Searching among crystals that contain silicon for a prescribed formation energy

Calculations with MACE-MPA-0 in MACE 0.3.16 are performed on one candidate at a time to find which of 15 crystals that contain silicon has a formation energy of -1.03 eV/atom, within 0.10 eV/atom.

For each candidate, the mean nearest-neighbour distance obtained in earlier calculations is given in the table below.

| candidate | structure | mean nearest-neighbour distance (Å) |
|---|---|---|
| Si4Ge4Sn3Pb | Cm | 2.484 |
| ZrSi2GeO8 | I-42m | 1.767 |
| Co5NiSi3 | Amm2 | 2.277 |
| SnSiO4 | I-4m2 | 1.847 |
| VWSi2Ge2 | P4mm | 2.580 |
| SiGe2PbS5 | Cm | 2.386 |
| Si11Ge | Pmm2 | 2.369 |
| NiRu3SiGe | Pmn2_1 | 2.444 |
| Hf3Si3N8 | R3 | 1.800 |
| CoNi5Ir2Si8 | Pm | 2.303 |
| ThFe2SiC | Cmcm | 2.091 |
| Nb2NiPtSi2 | P2_1/m | 2.439 |
| TiVSi4 | Amm2 | 2.461 |
| Si3GeO8 | Pmmm | 1.801 |
| Li4SiGeS6 | Cm | 2.245 |

Earlier results indicate that, within crystals that contain silicon, the formation energy mostly rises with the mean nearest-neighbour distance: those with a larger mean nearest-neighbour distance have a higher formation energy. The search was directed on this basis.

1. A value of -0.28 eV/atom is found for the first candidate, NiRu3SiGe.
2. The result lies above the target. Accordingly, Li4SiGeS6, whose mean nearest-neighbour distance of 2.245 Å is smaller, is calculated next and gives -0.98 eV/atom.

The target of -1.03 eV/atom is reached within the tolerance, and the search was completed after two runs with this crystal.